## A search by maximum zone-centre phonon frequency without LO shift among crystals of space group P-6

Which of 15 crystals of space group P-6 has a maximum zone-centre phonon frequency without LO shift of 358.08 cm⁻¹, within 20.00 cm⁻¹? We calculate the maximum zone-centre phonon frequency without LO shift with MACE-MPA-0 in MACE, one candidate at a time. The table below lists the mean nearest-neighbour distance of every candidate, taken from earlier calculations.

| candidate | mean nearest-neighbour distance (Å) |
|---|---|
| TaMoN2 | 2.049 |
| Sc2Ru2AsP | 2.575 |
| Si3Pb3N8 | 1.867 |
| Pd6SiGeSn | 2.535 |
| Pd3Ir3Si2Ge | 2.471 |
| CaHgGeSe3 | 2.654 |
| Hf3Sn3P5N3 | 2.224 |
| Zr2Ru2AsP | 2.569 |
| Pd4SiGe | 2.502 |
| Co4AgRh | 2.534 |
| Co3Mo3SiGe2 | 2.389 |
| VRuN2 | 1.970 |
| Ca3Li3SbAsP | 2.852 |
| V3Al3N8 | 1.799 |
| Mn3Cu3SbP2 | 2.426 |

The choice follows a trend from earlier results for crystals of space group P-6: those with a larger mean nearest-neighbour distance mostly have a lower maximum zone-centre phonon frequency without LO shift. For V3Al3N8, the first candidate, the calculated maximum zone-centre phonon frequency without LO shift is 791.07 cm⁻¹. The result lies above the target. We therefore turn to Pd6SiGeSn, whose mean nearest-neighbour distance of 2.535 Å is larger, and obtain 290.96 cm⁻¹. The last two points, on a straight line, place the target near a mean nearest-neighbour distance of 2.436 Å. We choose Mn3Cu3SbP2, whose mean nearest-neighbour distance of 2.426 Å comes closest, and obtain 294.47 cm⁻¹. The result lies below the target. We therefore turn to Co3Mo3SiGe2, whose mean nearest-neighbour distance of 2.389 Å is smaller, and obtain 368.68 cm⁻¹. With this result, the search has found the crystal it needs.